# Finding the right pressure for a chosen band gap in Na3LiZn2S4 (Imm2)

The goal is a band gap of 1.67 eV for Na3LiZn2S4 (Imm2), give or take 0.02 eV. The question is what pressure gets there. We use LDA calculations in GPAW 26.7.0 to find out. A separate method, PBEsol, was used earlier to relax the crystal structures. Runs were possible at a fixed set of settings only. These were 0, 5, 10 and 20 GPa.

The search begins at 5 GPa, with a result of 1.58 eV.

The result is below the target. We need a second point to learn the direction. At 0 GPa, we get 1.36 eV.

We went the wrong way. At 10 GPa, on the opposite side, the calculation gives 1.68 eV.

This is close enough to the target of 1.67 eV. The search stops after three runs.